In this exercise, we search 16 crystals of space group C2 for one with an effective hole mass of 2.970 mₑ, to within 0.100 mₑ. Each candidate is calculated separately with PBE in SIESTA 5.4.2. For each candidate, the band gap is known from earlier calculations, as shown in the table.

```
candidate    band gap (eV)
NaLi3H8N4            2.544
Lu2TaNbO8            3.548
Y2TaNbO8             3.580
Al2GaIn2P5           1.687
TiSi2O6              4.259
Si3SnO8              3.035
SiGeSn2S8            1.411
Si3GeO8              4.337
YSc2Al2InN6          1.468
NaYC2O6              4.584
LuInSi2O7            3.279
ScAlSi2O7            4.492
Ca2WMoO8             3.148
Ag6TeSI2             0.504
Cu4SiCS6             0.785
SrZrAl6O12           3.131
```

To choose the next candidate, we use a trend seen in earlier results for crystals of space group C2: those with a larger band gap mostly have a larger effective hole mass.

We start with Si3SnO8. Its effective hole mass is 3.135 mₑ. Since we are above the target, we move to a smaller band gap and try NaLi3H8N4, with a band gap of 2.544 eV. This gives 2.961 mₑ. We are within the tolerance now, so the search stops here with this crystal after two runs.